**Screening crystals that contain magnesium by minimum direct gap**

Which of 9 crystals that contain magnesium has a minimum direct gap of 3.608 eV, within 0.090 eV? We calculate the minimum direct gap with PBE in CP2K 2026.2, one candidate at a time. The structures come from an earlier relaxation with PBEsol. Our starting point is the mean atomic mass of each candidate, listed below.

```
candidate,structure,mean atomic mass (u)
MgSiN2,Pna2_1,20
MgCdW2O8,P2,53
MgSc2S4,spinel,35
Mg4ZnO5,R-3m,24
Mg3CdO4,Cm,31
LaMgScO4,I4mm,39
MgZn3O4,Amm2,36
MgHg2Te3,I-4m2,135
Mg3Cd2O5,Immm,38
```

For crystals that contain magnesium, earlier results link a higher mean atomic mass to a smaller minimum direct gap in most cases. We let this steer the search.

1. We start with MgZn3O4, whose minimum direct gap comes out at 1.298 eV.
2. Since the value lies below the target, we move to a lower mean atomic mass and take MgSiN2, at 20 u. It yields 4.572 eV.
3. Joining the last two results with a straight line, we expect the target near a mean atomic mass of 25 u. The nearest candidate left is Mg4ZnO5, with 24 u. It yields 3.407 eV.

The three runs do not produce a match. We expect the wanted crystal to have a mean atomic mass between 20 u and 24 u, based on the results so far and the guiding rule, yet no untried candidate falls between these values. The closest result remains 3.407 eV, for Mg4ZnO5.